The task is to find, among 10 crystals that contain copper, a crystal whose maximum zone-centre phonon frequency without LO shift is 394.9 cm⁻¹ within 20.0 cm⁻¹. The calculations use MACE-MPA-0 in MACE 0.3.16. They are done one candidate at a time. Earlier calculations give the mean nearest-neighbour distance of each candidate. The table lists these values.

```
candidate           mean nearest-neighbour distance (Å)
Cu2Mo (P6/mmm)                                     2.47
NiCu2Pt (C2/m)                                     2.56
MgAl3GaCuO8 (R3m)                                  1.95
Co3Cu2Pt3 (R3m)                                    2.56
Cu3IBr2 (P-3m1)                                    2.76
Mn2InCuTe4 (I-42m)                                 2.69
AlCoCu (Pmmm)                                      2.40
TiCu2O4 (spinel)                                   1.93
AlCu9Pt2 (P4/mmm)                                  2.61
AlCu2Au (Pmmm)                                     2.60
```

Earlier results on crystals that contain copper help here. Where the mean nearest-neighbour distance is larger, the maximum zone-centre phonon frequency without LO shift is mostly lower. The next candidate is chosen on this basis.

The first candidate is Co3Cu2Pt3. Its maximum zone-centre phonon frequency without LO shift comes out as 242.7 cm⁻¹. The last result is too low. So the next candidate has a smaller mean nearest-neighbour distance: AlCoCu, at 2.40 Å. It gives 350.7 cm⁻¹. Below the target, so we move to a smaller mean nearest-neighbour distance. MgAl3GaCuO8 (1.95 Å) yields 703.5 cm⁻¹. The search ends here without a match. From the results so far and the rule that guided the search, the wanted crystal should have a mean nearest-neighbour distance between 1.95 Å and 2.40 Å. None of the untried candidates has a mean nearest-neighbour distance in that range. The closest result was that of AlCoCu, at 350.7 cm⁻¹.